## Finding the biaxial strain in the (001) plane that gives SrCl2 (fluorite) the wanted minimum direct gap

I want to know at what biaxial strain in the (001) plane the minimum direct gap of SrCl2 (fluorite) comes to 5.963 eV, within 0.020 eV, and I determine this from r2SCAN calculations run in Quantum ESPRESSO. The crystal structures were relaxed beforehand with PBEsol. The settings open to me are -4.5, -3, -1.5 and 0 %. Nothing in between can be run.

A first calculation at 0 % yields 6.034 eV. The first run was at the end of the setting range, and its value was too high. With only one direction left, I moved to −1.5 %, which gave 5.957 eV. This value is acceptable, and I stopped the search.